**Matching a wanted density within crystals of space group I-4m2**

We search 9 crystals of space group I-4m2 for a density of 5.34 g/cm³, within 0.07 g/cm³, running optB88-vdW in CP2K 2026.2 on a single candidate at each step.

Below, each candidate appears with its known mean atomic mass.

```
candidate	mean atomic mass (u)
Si5C	25.4
AlIn2Sb2P	88.5
Zn2CdSeS2	64.4
LiIn2BiSe2	100.6
AlGa2As2P	57.9
AlGa4Sb5	91.5
Ga2In3As5	85.9
Sc2GeTe4	96.1
Ti2CO2	27.9
```

The search draws on earlier results for crystals of space group I-4m2, which show that a higher mean atomic mass mostly comes with a higher density.

For the first candidate, Ga2In3As5, the calculation yields a density of 5.16 g/cm³.

Since the value is too low, the next choice is AlGa4Sb5, with a higher mean atomic mass of 91.5 u. The calculation returns 4.98 g/cm³.

With AlGa4Sb5, the result moves the wrong way despite the rule of thumb. Other factors besides the mean atomic mass matter, and the search goes on. To bring the result up toward the target, we choose a higher mean atomic mass: LiIn2BiSe2 with 100.6 u, giving 5.37 g/cm³.

This crystal matches the target of 5.34 g/cm³, so no further candidate is needed.